Task: find the share of Pb replaced by Sn at which the entropy at 298 K of PbTe (rock salt) reaches 53.8 J/(K·mol of atoms), within 0.2 J/(K·mol of atoms). Calculations with PBEsol in VASP 6.6.1. Runs are available only at 0, 25, 50, 75 and 100 %.

Start at 75 %. Result: 51.5 J/(K·mol of atoms).
Below target, direction unknown from one point. Second run at 100 % gives 50.1 J/(K·mol of atoms).
From a linear fit to the last two runs, target near 34 %. Closest setting 25 % gives 53.9 J/(K·mol of atoms).
This is within the tolerance around the target of 53.8 J/(K·mol of atoms), so the search ends here after three runs.